## Matching a target mean nearest-neighbour distance in PtPb (NiAs type) by varying the biaxial strain in the (10-10) plane

This search looks for the biaxial strain in the (10-10) plane that brings the mean nearest-neighbour distance of PtPb (NiAs type) to 2.774 Å, with a tolerance of 0.002 Å, using PBEsol calculations run in Quantum ESPRESSO. We were able to run the calculations at -1, -0.5, 0, +0.5 and +1 %, and at no other settings.

A first calculation at +1 % gives a value of 2.795 Å. Because stretching a crystal usually moves its atoms apart, a result that is too high tells us which side of the range to try next. We therefore choose 0 % and obtain 2.781 Å.

Based on a linear estimate through the last two runs, the target should lie at about −0.50 %. At −0.5 %, the nearest available setting, the result is 2.773 Å. This is within the tolerance, and the search ends with three runs in total.